### Matching the volume per atom of Ga2O3 (R-3c) to a target value through the biaxial strain in the (0001) plane

At which biaxial strain in the (0001) plane does the volume per atom of Ga2O3 (R-3c) come to 10.55 Å³, within 0.01 Å³? This is determined with GFN1-xTB in tblite. No settings other than -1, -0.5, 0, +0.5 and +1 % were considered in the runs.

The search is started at 0 %, which gives 10.42 Å³.

The result is too low, and stretching a crystal usually gives it more volume. The next setting is therefore +1 %, for which 10.55 Å³ is obtained. The target of 10.55 Å³ is met within the tolerance, and the search is stopped.